Among 9 sheets that contain iodine, one is wanted with an in-plane Young's modulus of 40.88 N/m, give or take 1.00 N/m. The in-plane Young's modulus comes from PET-OMAD-S calculations in UPET, run for one candidate at a time.

Here are the candidates together with their mean nearest-neighbour distance, as found in earlier calculations.

| candidate | mean nearest-neighbour distance (Å) |
|---|---|
| PbIF | 2.8071 |
| LiAlI4 | 2.7571 |
| Zn2PI | 2.3905 |
| CdI2 | 2.9735 |
| GeI2 | 2.9755 |
| HfIN | 2.4302 |
| CaI2 | 3.1056 |
| SnI2 | 3.1594 |
| PbI2 | 3.2145 |

The choice here is guided by earlier results for sheets that contain iodine, where a larger mean nearest-neighbour distance has mostly come with a lower in-plane Young's modulus.

First up is PbI2, with a result of 10.28 N/m.

To bring the value up, a crystal with a smaller mean nearest-neighbour distance is needed. GeI2, with a mean nearest-neighbour distance of 2.9755 Å, gives 20.03 N/m.

Drawing a straight line through the two latest results, the target should lie near a mean nearest-neighbour distance of 2.4644 Å. The closest remaining candidate is HfIN (2.4302 Å), which yields 145.25 N/m.

A linear estimate from the last two results points to a mean nearest-neighbour distance of about 2.8847 Å. PbIF, at 2.8071 Å, is the nearest of those left, and its result is 40.58 N/m.

This is the crystal that was being looked for, so the search ends here.